**Screening crystals that contain aluminium for a wanted minimum direct gap**

Which of these 12 crystals that contain aluminium reaches a minimum direct gap of 0.46 eV (within 0.10 eV)? We check one candidate after another with LDA calculations in CP2K.

Earlier calculations give the mean nearest-neighbour distance for each candidate:

```
candidate   structure  mean nearest-neighbour distance (Å)
Al2Ge2O7         C2/c                                1.720
YScAl2N4         R-3m                                2.136
YAl2GaN4        P-42m                                1.954
Al4GaInN6          Cm                                1.898
AlIn3As2P2         Cm                                2.469
Ga3AlAs4         P3m1                                2.432
AlGa2InSe6         Cm                                2.450
AlGa3Sb4         P3m1                                2.624
Al4Sb3As         P3m1                                2.563
Al3InP4          Pmm2                                2.367
ScAl2N3          P3m1                                1.907
AlGa2As3        I-4m2                                2.434
```

Among crystals that contain aluminium, a larger mean nearest-neighbour distance has mostly gone together with a smaller minimum direct gap in earlier results, which helps guide the choice here. Our first calculation is for AlGa3Sb4. The result is 0.16 eV. Too low, so the next candidate should have a smaller mean nearest-neighbour distance. We take Al4Sb3As (2.563 Å) and get 0.38 eV. The result falls inside the tolerance, so this crystal is the one we were after.